## Searching among crystals of space group P3m1 for a target band gap

For a set of 11 crystals of space group P3m1, the task is to find one with a band gap of 1.56 eV, within 0.05 eV. Candidates are calculated one by one with PBE+D3 in Quantum ESPRESSO. Earlier calculations provide the mean nearest-neighbour distance of each candidate, as listed below.

```
candidate  mean nearest-neighbour distance (Å)
Al4Te2SeS                               2.5251
GaAlN2                                  1.9121
ZnCd2Te3                                2.7397
Zn2AsI                                  2.4916
Zn5CdTe6                                2.6605
In4Se3S                                 2.6330
AlInP2                                  2.4336
GaAlAs2                                 2.4655
Zn2SbI                                  2.6403
Zn2SeS                                  2.3589
GaAlP2                                  2.3688
```

Among crystals of space group P3m1, a larger mean nearest-neighbour distance has mostly come with a smaller band gap in earlier results. The search used this to decide which candidate to try. Starting with GaAlN2, the calculated band gap is 2.82 eV. This is too high, so a crystal with a larger mean nearest-neighbour distance is next: Zn2SeS, whose mean nearest-neighbour distance is 2.3589 Å. It gives 1.54 eV. This crystal meets the target within the tolerance, which ended the search after two runs.